Task: find the strain along [110] under uniaxial stress at which the density of Ge3Sn (P-4m2) reaches 5.17 g/cm³, within 0.01 g/cm³. Each trial is a PBE calculation in GPAW. Runs can only be set up at the following settings: -2.4, -1.2, 0, +1.2 and +2.4 %.

A first calculation at +2.4 % yields 5.14 g/cm³. So far the result is too low, and it is known that stretching a crystal usually lowers its density. The search therefore continues with 0 % and obtains 5.20 g/cm³.

Drawing a straight line through the last two results gives an estimate of about +1.2 %. We run at +1.2 %, the nearest available setting, and get 5.17 g/cm³. Since this is within the tolerance, no further runs are needed. In total the search took three runs.